Among 10 crystals of three elements, we look for one whose elastic constant C44 comes to 47 GPa, allowing 5 GPa either way. We calculate the elastic constant C44 with GFN1-xTB in tblite, one crystal at a time.

For each candidate, the mean nearest-neighbour distance is already known from earlier calculations. The table that follows lists them.

| candidate | structure | mean nearest-neighbour distance (Å) |
|---|---|---|
| MgAg6Cl8 | Fm-3m | 2.6079 |
| Ga3AlAs4 | P-43m | 2.4527 |
| Si3Ge2Sn5 | R3m | 2.5296 |
| Al5In2P7 | I-4m2 | 2.4278 |
| B4P3N | R3m | 1.8307 |
| Cu5AuCl6 | R3 | 2.3995 |
| Al5AsP4 | I-4 | 2.3958 |
| Si3SnC4 | P-43m | 1.9447 |
| GaAlAs2 | P-4m2 | 2.4400 |
| Be4CdTe5 | I-4m2 | 2.4489 |

When we choose among the candidates, a pattern from earlier results helps. In crystals of three elements, those with a larger mean nearest-neighbour distance mostly have a lower elastic constant C44.

We start with Ga3AlAs4, whose elastic constant C44 comes out as 29 GPa. Too low, so next comes Al5AsP4 with a smaller mean nearest-neighbour distance of 2.3958 Å, giving 49 GPa. We can stop here: this crystal meets the target of 47 GPa.